Search over strain along [100] under uniaxial stress for a set basal-plane lattice thermal conductivity at 300 K in Al2BP3 (I-4m2)

Calculations with PBEsol, run in Quantum ESPRESSO, are used to find the strain along [100] under uniaxial stress at which Al2BP3 (I-4m2) has a basal-plane lattice thermal conductivity at 300 K of 50.3 W/(m K) to within 0.1 W/(m K). No settings other than -1, -0.5, 0, +0.5 and +1 % are available for calculation.

Starting at -1 % gives 50.5 W/(m K).

Too high at the first, end-of-range setting. That leaves settings on one side only. The next, -0.5 %, gives 49.9 W/(m K). The search ends without a match. The target of 50.3 W/(m K) falls between the results for neighbouring settings -1 % and -0.5 %, yet both miss the tolerance. -1 % comes closest, with 50.5 W/(m K), and linear interpolation puts the target near -0.83 %.